Which of 12 sheets that contain sulfur has a minimum direct gap of 1.01 eV, within 0.07 eV? I calculate the minimum direct gap with PBE+D3 in SIESTA 5.4.2, one candidate at a time.

The table below lists the mean nearest-neighbour distance of each candidate, taken from earlier calculations.

```
candidate                    form  mean nearest-neighbour distance (Å)
Sb2TeSeS                 2 layers                               2.9000
GaS                      4 layers                               2.3668
Sn4Se3S5             single layer                               2.6539
ZnGa2S4              single layer                               2.3060
Bi2S3       turned 180°, S over S                               2.8152
Ga2In2Se3S               2 layers                               2.5570
Sb2S3                    3 layers                               2.7461
SiS2                     2 layers                               2.1615
LaBiS2O              single layer                               2.5405
In2S3                single layer                               2.6087
GaInS2               single layer                               2.4707
Sb4SeS5                  3 layers                               2.7496
```

Among sheets that contain sulfur, earlier results show that a larger mean nearest-neighbour distance mostly comes with a smaller minimum direct gap. So I use the mean nearest-neighbour distance to decide which candidate to try.

I begin the search with In2S3 and obtain 1.23 eV.

I need a lower value, so I go to a crystal with a larger mean nearest-neighbour distance. For Sn4Se3S5, with 2.6539 Å, I get 1.03 eV.

That fits 1.01 eV within the tolerance, and the search ends after two runs.